My aim was to find the biaxial strain in the (0001) plane for which the mean nearest-neighbour distance of CrMoC2 (R-3m) comes to 2.126 Å with an accuracy of 0.002 Å. I did this with rSCAN in VASP 6.6.1. I could only run the calculations at -2, -1, 0, +1 and +2 %.

I started at −2 % and got 2.098 Å. Because stretching a crystal usually moves its atoms apart, and my value was too low, I tried 0 % next and obtained 2.116 Å. A straight line through the last two runs reaches the target at about +1.1 %. The nearest setting I could use was +1 %, and it gave 2.126 Å. The result is within the tolerance, which ended the search after three runs.